**Finding a crystal with a set degree of spin polarisation near the Fermi level among crystals that contain oxygen**

The search covers 12 crystals that contain oxygen. Target: a degree of spin polarisation near the Fermi level of 99.80 %, within 3.00 %. Each candidate is calculated in turn, with LDA in Quantum ESPRESSO 7.5. The structures were relaxed beforehand with PBE. Below, each candidate appears with its known mean atomic mass.

| candidate | mean atomic mass (u) |
|---|---|
| Na2CoNiO4 (P-3m1) | 28 |
| LiFePd2O4 (C2/m) | 42 |
| LaFeO3 (cubic perovskite) | 49 |
| VWO4 (Cmmm) | 50 |
| Sr2CoIrO6 (I4/m) | 52 |
| Sr2NbRuO6 (P4/mmm) | 47 |
| Sr2FePtO6 (P4/mmm) | 52 |
| YFeO3 (R3c) | 39 |
| FeNiC2O6 (R-3) | 23 |
| VO2 (P4_2/mnm) | 28 |
| MnO (rock salt) | 35 |
| Sr2MnPtO6 (P4/mmm) | 52 |

The choice is guided by earlier results for crystals that contain oxygen. There, a higher mean atomic mass usually means a lower degree of spin polarisation near the Fermi level.

Candidate one is Sr2FePtO6. Result: 16.21 %.

That is too low. The next candidate has a lower mean atomic mass: FeNiC2O6, at 23 u. It gives 100.00 %.

This is the crystal sought. The search ends after two runs.